Task: among 9 crystals of space group Fm-3m, find one with a volume per atom of 17.617 Å³, within 0.900 Å³. Method: PET-MAD-S 1.6. Program: UPET 0.3.1. One candidate per run.

Known mean atomic mass of the candidates:

\begin{tabular}{lr}
\hline
candidate & mean atomic mass (u) \\
\hline
Cs2WCl6 & 73.60 \\
NaLaHf2O6 & 61.49 \\
Na3ScI6 & 87.53 \\
AlRe3 & 146.40 \\
Ba2MgWO6 & 57.88 \\
Ca2MgWO6 & 38.43 \\
Sr2MgWO6 & 47.94 \\
InAg7 & 108.74 \\
Rb2SbBr6 & 85.79 \\
\hline
\end{tabular}

Guide for the search: in earlier results for crystals of space group Fm-3m, the volume per atom is mostly larger where the mean atomic mass is higher.

The search starts with Sr2MgWO6. Result: 12.371 Å³.

The result is too low. Next is a crystal with a higher mean atomic mass: NaLaHf2O6, with 61.49 u. It gives 13.648 Å³.

A linear estimate places the target near a mean atomic mass of 103.60 u. The next candidate is InAg7 (108.74 u), the closest of those remaining, with a result of 17.963 Å³.

It meets the target of 17.617 Å³ within the tolerance. The search stops after three runs.